**Crystals that contain sulfur with a prescribed volume per atom**

Calculations with PBEsol in the unnamed plane-wave code, done one candidate at a time, are used to find which of 13 crystals that contain sulfur has a volume per atom of 29.8 Å³ within 0.6 Å³. Below, the candidates appear with their mean atomic mass, which is known in advance.

| candidate | structure | mean atomic mass (u) |
|---|---|---|
| Li2InBS4 | I-4 | 33.5 |
| LiCrSO | P3m1 | 26.7 |
| Mg2CdS3 | Cc | 42.9 |
| TiCr3S6 | R3 | 39.6 |
| Pb2TeS | Pmmn | 143.5 |
| GaInS3 | C2/m | 56.1 |
| Ba2AlOsS6 | Fm-3m | 68.4 |
| Fe2SeS | P-6m2 | 55.7 |
| SrS | rock salt | 59.8 |
| LuAgS2 | I4_1/amd | 86.7 |
| YAuS2 | R-3m | 87.5 |
| CuSiAsS | R3m | 49.7 |
| Lu4SO5 | C2 | 81.2 |

The choice is guided by earlier results for crystals that contain sulfur: those with a higher mean atomic mass mostly have a larger volume per atom.

A first calculation, for Li2InBS4, yields 18.5 Å³. The value is below the target. A candidate with a higher mean atomic mass, LuAgS2 at 86.7 u, gives 20.2 Å³. Since the result falls short of the target, Pb2TeS follows, its mean atomic mass being higher at 143.5 u. The result is 29.5 Å³. Here the crystal that was looked for is found, and no further candidates are needed.